For WSnO5 (Pm), the question is which strain along [001] under uniaxial stress gives a volume per atom of 13.86 Å³, to within 0.02 Å³. It is answered with PBE calculations in CP2K. Only the following settings can be calculated: 0, +1.2, +2.4 and +3.6 %.

At +3.6 %, the first result is 14.15 Å³. The value so far is too high. Since stretching a crystal usually gives it more volume, the next setting is +1.2 %, which gives 13.93 Å³.

A linear estimate from the last two runs puts the target near +0.4 %. The closest setting available, 0 %, gives 13.82 Å³. Between 0 % and +1.2 % the result crosses 13.86 Å³, but no available setting gets close enough. The nearer of the two is 0 % (13.82 Å³). A straight-line estimate places the target at about +0.4 %.